The target is a transverse strain of -0.475 % for TiSn3Se8 (P-3m1), with a tolerance of 0.050 %, and the setting to be varied is the strain along [1-100] under uniaxial stress. The calculations are done with MACE-MPA-0+D3(BJ) in MACE 0.3.16. Only the settings -2, -1, +1 and +2 % are available for the runs.

As a starting point, a run at +1 % yields -0.225 %.
So far the value is too high. Since a crystal that is stretched in one direction usually shrinks across it, the next setting should lie on the side that corrects this, and +2 % was chosen. It gave -0.462 %.
The value now agrees with the target of -0.475 % within the tolerance, and the search is complete after two runs.